Among 12 films that contain tellurium, a crystal with an ionisation energy of 5.39 eV, within 0.06 eV, is sought. The candidates are calculated individually with PBE in VASP. The geometries were not optimised in these runs but taken from relaxations performed with PBEsol. Earlier calculations provide the band gap for every candidate, as given in the following table.

| candidate | crystal structure | film | band gap (eV) |
|---|---|---|---|
| ZnTe(11-20) | wurtzite | 6.4 Å | 1.959 |
| AlInTeC(11-20) | R3m | 5.8 Å | 0.376 |
| LiScTe2(11-20) | R3m | 9.2 Å | 0.831 |
| GeSn4Te2S3(010) | R3m | 8.3 Å | 0.807 |
| ZnCdTeSe(11-20) | P3m1 | 4.3 Å | 2.410 |
| SiTe2(110) | I-42d | 20.0 Å | 0.901 |
| RbAuTe(001) | Pmma | 14.4 Å | 1.000 |
| Pb5TeSeS3(11-20) | R3m | 8.6 Å | 1.177 |
| Pb2TeS(010) | C2/m | 4.4 Å | 1.512 |
| Pb6Te3Se2S(010) | C2/m | 19.9 Å | 0.422 |
| AlAgTe2(11-20) | P3m1 | 4.4 Å | 2.269 |
| SnTe(001) | rock salt | 15.7 Å | 0.248 |

The selection is guided by a trend seen in earlier results for films that contain tellurium: those with a larger band gap tend to have a higher ionisation energy. GeSn4Te2S3(010) is calculated first. Its ionisation energy is 4.55 eV. The last value being too low, Pb2TeS(010) follows, with a larger band gap of 1.512 eV. It returns 4.77 eV. The value lies below the target. Moving to a larger band gap, the next choice is AlAgTe2(11-20) (band gap: 2.269 eV), with the result 5.55 eV. A straight line through the last two results puts the target at a band gap of about 2.114 eV. Of the remaining candidates, ZnTe(11-20) comes closest (1.959 eV), and it gives 5.42 eV. This crystal therefore meets the requirement, and the search concludes after four runs.